Among 14 crystals that contain tellurium, one with a mean nearest-neighbour distance of 2.498 Å, within 0.020 Å, is sought. Each candidate gets its own PBE+D3(BJ) calculation in VASP 6.6.1. Known mean atomic mass of each candidate:

```
candidate	structure	mean atomic mass (u)
WMo3Te7Se	Pm	120.32
ZrHf2TeSe5	Cm	107.85
Ti3Te2Se4	P-3m1	79.41
WMoTeSe3	Pmn2_1	107.38
Bi2SbTe3	P3m1	153.75
HfTeS	C2/m	112.72
Ga3TeSe2	Cm	82.45
Sb8Te5SeS6	Pm	94.17
ZrHfTaVTe8	P2/m	126.87
V2TeSeS2	P3m1	62.10
Hf2Te2C	I4/mmm	124.84
BiSb4As3Te6Se6	Pm	108.01
In2Sb2Te3Se3	Pm	109.29
Bi4Te3	C2/m	174.10
```

Among crystals that contain tellurium, a higher mean atomic mass has mostly gone with a larger mean nearest-neighbour distance in earlier results, so that guides which candidate to try.

1. A first calculation for WMoTeSe3 gives 2.563 Å.
2. Since the value is too high, Ga3TeSe2 is tried next for its lower mean atomic mass of 82.45 u. It gives 2.489 Å.

Close enough to 2.498 Å, so this crystal is the one looked for.